For Si3Sn3P8 (P-6), the pressure is to be found at which the change in volume per atom equals −0.9 % to within 0.1 %. The question is answered by calculations with PET-OMat-S, using UPET 0.3.1. No settings other than 0.5, 1, 1.5 and 2 GPa were considered in the calculations.

First, a run at 1.5 GPa is performed, giving −2.9 %.

The value is too low. Since one run does not show which way to go, a second run is made at 0.5 GPa. It gives −1.0 %.

This value lies within the tolerance, so the search was concluded after two runs.